## Target density among crystals that contain niobium

PBE calculations in the unnamed code, one candidate at a time, seek a density of 6.1 g/cm³ (within 0.2 g/cm³) among 10 crystals that contain niobium. The candidates, with their known mean atomic mass:

<table>
<tr><th>candidate</th><th>structure</th><th>mean atomic mass (u)</th></tr>
<tr><td>KNb2W2</td><td>P4mm</td><td>118.5</td></tr>
<tr><td>NbP</td><td>WC type</td><td>61.9</td></tr>
<tr><td>NbAs</td><td>rock salt</td><td>83.9</td></tr>
<tr><td>NbSnH2</td><td>P4/mmm</td><td>53.4</td></tr>
<tr><td>Nb2B3C</td><td>P4/mmm</td><td>38.4</td></tr>
<tr><td>NbAs</td><td>P3m1</td><td>83.9</td></tr>
<tr><td>Nb3Si2</td><td>P-3m1</td><td>67.0</td></tr>
<tr><td>Hf3NbO</td><td>R-3m</td><td>128.9</td></tr>
<tr><td>Nb2Cl3</td><td>P-3m1</td><td>58.4</td></tr>
<tr><td>Ta10NbAl4W</td><td>P1</td><td>137.1</td></tr>
</table>

Among crystals that contain niobium, those with a higher mean atomic mass have mostly had a higher density in earlier results, and the choice of candidates follows this.

Starting with NbAs (P3m1) gives 6.8 g/cm³.

Too high, hence a lower mean atomic mass. Nb3Si2, at 67.0 u, gives 6.2 g/cm³.

The value falls inside the tolerance, so the search stops with this crystal.